At which thickness of a film with (010) faces does the minimum direct gap of ZnCdTe2 (Cm) come to 1.46 eV, within 0.04 eV? Calculations with PBE in CP2K 2026.2 give the answer. The atomic positions and cell shapes were taken from a prior relaxation with r2SCAN. Calculations are available only at the following settings: 4.4, 6.6, 8.8 and 11.1 Å.

At 8.8 Å, the first run gives 1.62 eV.

That is too high, and one run alone does not show which way to go, so a second run is made at 11.1 Å. It gives 1.48 eV.

The result lies within the tolerance, and no further runs are needed.